## Finding the pressure that gives InTe (rock salt) a chosen mean nearest-neighbour distance

Our target is a mean nearest-neighbour distance of 3.0153 Å for InTe (rock salt), within 0.0060 Å. We vary the pressure and calculate each setting with r2SCAN in the unnamed plane-wave code. We treat the settings as a discrete list: 0, 2, 4, 6 and 8 GPa. A run at any value outside this list is not possible.

We begin at 0 GPa, which gives 3.1138 Å. So far the result is too high. We know that pressure usually brings the atoms closer together. This points us to 4 GPa, and the run there gives 3.0406 Å. If we draw a straight line through the last two results, it hits the target near 5.4 GPa. At 6 GPa, the nearest setting, we obtain 3.0116 Å. We are now within the tolerance, so no further run is needed. The search takes three runs in total.